Strain along [001] under uniaxial stress as a control on the volume per atom of BeCd4Te3Se2 (Cm)

My aim in this section is to find the strain along [001] under uniaxial stress at which BeCd4Te3Se2 (Cm) attains a volume per atom of 28.83 Å³, to within 0.01 Å³. The calculations were done with PBEsol, using GPAW 26.7.0. Calculations are available only at the following settings: -2, -1, 0, +1 and +2 %.

A first calculation at 0 % yields 28.77 Å³.

The search has so far produced a value that is too low. As stretching a crystal usually gives it more volume, the setting to try next is +1 %. Its result is 28.83 Å³. That is close enough to 28.83 Å³, and the search is complete.